Which of 9 crystals that contain tin has an effective electron mass of 0.09 mₑ, to within 0.01 mₑ? To find out, the effective electron mass is calculated for one candidate at a time with LDA in VASP. Before any of these values were calculated, the structures were relaxed using PBEsol. For each candidate, the band gap has already been calculated. Those values are as follows.

```json
[
  {"candidate": "SiSnC2", "structure": "P6_3mc", "band gap (eV)": 1.6},
  {"candidate": "Cd2GeSnO6", "structure": "R3", "band gap (eV)": 0.9},
  {"candidate": "Sn3N4", "structure": "P31c", "band gap (eV)": 0.3},
  {"candidate": "Si3Ge2SnN8", "structure": "C2/m", "band gap (eV)": 1.2},
  {"candidate": "Sr2ZrSnO6", "structure": "I4/m", "band gap (eV)": 4.1},
  {"candidate": "Ge3Sn3N8", "structure": "Pm", "band gap (eV)": 0.8},
  {"candidate": "Mg2GeSnO6", "structure": "R3", "band gap (eV)": 2.6},
  {"candidate": "Zr2HfSnO8", "structure": "Amm2", "band gap (eV)": 2.9},
  {"candidate": "Si2Ge3SnN8", "structure": "Pm", "band gap (eV)": 2.2}
]
```

Looking at earlier results for crystals that contain tin, a larger band gap generally comes with a larger effective electron mass. This trend, limited to crystals that contain tin, shapes the search. Beginning with Si2Ge3SnN8, we obtain an effective electron mass of 0.32 mₑ. Since the value is above the target, a crystal with a smaller band gap comes next. Sn3N4, whose band gap is 0.3 eV, yields 0.10 mₑ. That settles it: this is the crystal that meets the target of 0.09 mₑ.